**A search for surface energy among films with (101) faces that contain oxygen**

Target: a surface energy of 0.71 J/m², within 0.04 J/m². Candidates: 8 films with (101) faces that contain oxygen. Method: SevenNet-0+D3(BJ) in SevenNet 0.13.0, one calculation per candidate.

Each candidate's mean nearest-neighbour distance is available from earlier work, summarised here:

\begin{tabular}{lrrr}
\hline
candidate & crystal structure & film & mean nearest-neighbour distance (Å) \\
\hline
BeO(101) & P4\_2/mnm & 11.6 Å & 1.574 \\
SnO2(101) & rutile & 13.3 Å & 2.054 \\
TiO2(101) & P4\_2/mnm & 9.9 Å & 1.849 \\
ZrO2(101) & P4\_2/nmc & 14.7 Å & 2.095 \\
Li4WO4(101) & I4/m & 11.6 Å & 1.911 \\
Bi2SeO2(101) & I4/mmm & 7.5 Å & 2.355 \\
MgZnO2(101) & I4\_1/amd & 7.7 Å & 2.038 \\
Ba3In2O6(101) & I4/mmm & 4.1 Å & 2.264 \\
\hline
\end{tabular}

The choice is guided by a trend seen earlier for films with (101) faces that contain oxygen: those with a larger mean nearest-neighbour distance tend to have a lower surface energy.

The search opens with Ba3In2O6(101), and the result is 0.81 J/m². The result is above the target. Moving to a larger mean nearest-neighbour distance, we try Bi2SeO2(101) (2.355 Å), which gives 0.68 J/m². That matches 0.71 J/m² closely enough, so this crystal is the one.